# Finding the biaxial strain in the (100) plane at which NbWN2Cl2 (Cm) reaches a target strain normal to the plane

Using VASP with PBE+D3(BJ), we search for the biaxial strain in the (100) plane that gives NbWN2Cl2 (Cm) a strain normal to the plane of −0.129 %, accepting any result within 0.020 % of this value. Within the present set of calculations, the setting can take only the values -2.4, -1.2, +1.2 and +2.4 %, and values in between are not accessible.

The search opens with a run at +1.2 %, which gives 0.106 %. Because the value is too high and the direction of the change is not yet known, a second calculation is carried out at −1.2 %, giving −0.131 %. This lies within the tolerance around the target of −0.129 %, so the search ends here after two runs. If the runs are interpolated, the setting at which the value is exactly −0.129 % comes to about −1.18 %.